For BP (wurtzite), at which strain along [0001] under uniaxial stress does the minimum direct gap come to 2.52 eV within 0.01 eV? This is settled by PBEsol calculations in the unnamed plane-wave code. Runs can only be done at -3.6, -2.4, -1.2 and 0 %. Nothing in between is available.

We begin at 0 %, which gives 2.69 eV.

As the opening run used the end-most setting and the result was too high, the search can only go one way from here. -2.4 % gave 2.56 eV.

Drawing a straight line through the last two points puts the target near -3.1 %. We run the nearest available setting, -3.6 %, and get 2.49 eV.

No setting hits the target. -3.6 % and -2.4 % are neighbours and 2.52 eV lies between their results, but neither is within the tolerance. Closest is -3.6 % at 2.49 eV. A straight line between the two reaches 2.52 eV at about -3.1 %.